Target: a transverse speed of sound of 6.0 km/s, within 0.2 km/s. The candidates are 12 crystals that contain nitrogen. We run GFN1-xTB calculations in tblite 0.8.0, one crystal after another.

For each candidate, the volume per atom is known from earlier calculations. The table lists these values.

| candidate | volume per atom (Å³) |
|---|---|
| Al8As4P3N (R3m) | 20.268 |
| B6AsP2N3 (P31m) | 9.228 |
| B8P3N5 (Cm) | 8.104 |
| ZrSi4GeN8 (I-4) | 11.216 |
| V3CN2 (C2/m) | 8.433 |
| AlGa7As6N2 (R3) | 18.829 |
| GaB4N5 (R3m) | 6.978 |
| In5AsP3N (Imm2) | 24.717 |
| AlGa4As4N (I-4m2) | 20.916 |
| Si2CN4 (P2_1/m) | 9.354 |
| Ti4C3N (Pm-3m) | 9.665 |
| Ti2VCN2 (C2) | 8.707 |

The choice is guided by earlier results for crystals that contain nitrogen. They show that a larger volume per atom mostly comes with a lower transverse speed of sound.

We start with AlGa4As4N. The result is 2.5 km/s.

Since the value is too low, we look for a smaller volume per atom. Si2CN4 has 9.354 Å³. It gives 5.9 km/s.

This crystal meets the target of 6.0 km/s within the tolerance. We stop here, after two runs.